Here we search 9 films with (001) faces for one with a net spin moment per atom of 0.9 μB, accepting a deviation of 0.1 μB. The calculations, made one candidate at a time, use PBEsol in the unnamed code. The table below lists the density of states near the Fermi level of each candidate, as known from earlier calculations.

```
candidate	crystal structure	film	DOS within 0.2 eV of the Fermi level (states/eV per atom)
CrFe2MoSi4(001)	–	9 Å, Cr at the surface	0.76
Co3B(001)	Pnma	4.3 Å	1.12
LiCu2F5(001)	Cmcm	9.7 Å	0.26
AlInCo4Cu2(001)	–	8 Å, In at the surface	0.98
TiAlCo4Cu2(001)	–	8 Å, Ti at the surface	1.08
Fe2As(001)	P4/nmm	17.3 Å	0.89
Ti3O5(001)	–	10 Å, Ti at the surface	0.47
MnSi(001)	P2_13	11.2 Å	0.59
Mn4Fe9Pd2(001)	–	13 Å, Pd at the surface	1.16
```

For films with (001) faces, earlier results suggest a simple rule: where the density of states near the Fermi level is higher, the net spin moment per atom is mostly larger as well. We let this rule guide the search.

1. A first calculation is made for TiAlCo4Cu2(001). The result is 0.4 μB.
2. We are below the target, so we look for a higher density of states near the Fermi level. The choice falls on Mn4Fe9Pd2(001), with 1.16 states/eV per atom, which gives 1.7 μB.
3. Assuming a straight line through the two most recent points, the target should correspond to a density of states near the Fermi level of about 1.11 states/eV per atom. We therefore calculate Co3B(001), whose density of states near the Fermi level of 1.12 states/eV per atom is closest, and obtain 1.0 μB.

Its value matches the target of 0.9 μB within the tolerance, so this crystal is the one we sought.